Target: a mean nearest-neighbour distance of 2.387 Å for Zn2SeS (R3m), within 0.001 Å. Setting varied: strain along [0001] under uniaxial stress. Method: Stillinger-Weber in LAMMPS. Keep in mind that the calculations are available at -0.8, 0, +0.8 and +1.6 % and at no other settings.

Run 1 is at 0 % and yields 2.383 Å. The current value is too low, and stretching a crystal usually moves its atoms apart. This points to +0.8 % as the next setting. The run gives 2.387 Å. This is acceptably close to the target of 2.387 Å, so the search is complete.